## Finding the share of S replaced by Se that gives NaInS2 (R-3m) the wanted mean nearest-neighbour distance

We look for the share of S replaced by Se that brings the mean nearest-neighbour distance of NaInS2 (R-3m) to 2.8201 Å, to within 0.0060 Å, calculating with PBEsol in VASP. Only the settings 0, 25, 75 and 100 % were available for the calculations.

The search begins at 75 %, with a result of 2.7643 Å. This is too low, but a single point does not show the direction, so we make a second run at 0 %. The result is 2.6934 Å.

That moved away from the target, so the next run is on the other side, at 100 %, with 2.8221 Å. With this result inside the tolerance, we can stop the search.